I want to know at which pressure the density of Ba2PbO4 (I4/mmm) reaches 7.0 g/cm³, within 0.1 g/cm³. I answer this with PET-OMat-S calculations in UPET 0.3.1. The available runs cover 0, 5, 10, 15 and 20 GPa and nothing in between.

The first run, at 10 GPa, gives 7.7 g/cm³. At this point the value was too high, and it is known that pressure raises the density. Following that, I tried 5 GPa, which gave 7.4 g/cm³.

A linear estimate gives about -1.7 GPa. The nearest available setting is 0 GPa, and there the value is 7.0 g/cm³. This result meets the target within the tolerance, and three runs were enough.